# Matching a transverse speed of sound specification within crystals that contain indium

Question: which of 11 crystals that contain indium has a transverse speed of sound of 2.09 km/s, within 0.09 km/s? The transverse speed of sound is calculated for one candidate at a time with PET-OMat-S in UPET.

For guidance, the table gives the already known mean atomic mass of every candidate.

| candidate | mean atomic mass (u) |
|---|---|
| AlInSbP (R3m) | 74 |
| In8SbAs2P5 (R3m) | 84 |
| ScAl2GaInN5 (Cm) | 35 |
| ScIn5N6 (P31m) | 59 |
| Ga3In4Sb6As (R3m) | 105 |
| Ga3In4Sb4As3 (Cm) | 99 |
| Ga3In2As3P2 (Cm) | 73 |
| GaIn4As2P3 (Imm2) | 77 |
| YAlIn2N4 (Cmmm) | 50 |
| Sc3AlInN5 (R3m) | 35 |
| Y2Sc2InN5 (R3m) | 45 |

Earlier results for crystals that contain indium show that those with a higher mean atomic mass mostly have a lower transverse speed of sound. This guides the choice of candidates.

Starting with GaIn4As2P3 gives a transverse speed of sound of 2.52 km/s.

Too high. Moving to a higher mean atomic mass, the next candidate is Ga3In4Sb4As3 (99 u), which gives 2.15 km/s.

This is the crystal the search was looking for, so it ends here.